# Which of the crystals that contain carbon has the wanted density of states near the Fermi level?

Which of 10 crystals that contain carbon has a density of states near the Fermi level of 0.82 states/eV per atom, within 0.03 states/eV per atom? We calculate the density of states near the Fermi level with LDA+SOC in GPAW 26.7.0, one candidate at a time. The structures used here come from an earlier relaxation with PBE, not with the method of the present calculations. Here are the candidates with their mean atomic mass, which is known in advance.

| candidate | structure | mean atomic mass (u) |
|---|---|---|
| TaC | rock salt | 96.5 |
| TiC | rock salt | 29.9 |
| HfNb2SiC2 | P3m1 | 69.4 |
| ZrC | rock salt | 51.6 |
| HfTa2SiC2 | P3m1 | 98.7 |
| Si3C | P-4m2 | 24.1 |
| Ge3C | C2/m | 57.5 |
| La3AlC | Pm-3m | 91.1 |
| NbC | rock salt | 52.5 |
| HfMo2SiC2 | P3m1 | 70.4 |

We can narrow the search with a trend seen in earlier results for crystals that contain carbon: those with a higher mean atomic mass mostly also have a higher density of states near the Fermi level.

For Si3C, the first candidate, the calculated density of states near the Fermi level is 0.13 states/eV per atom. Too low. The next choice is La3AlC, with a higher mean atomic mass of 91.1 u, and it yields 0.81 states/eV per atom. Since this is close enough to 0.82 states/eV per atom, we have found the crystal and stop here after two runs.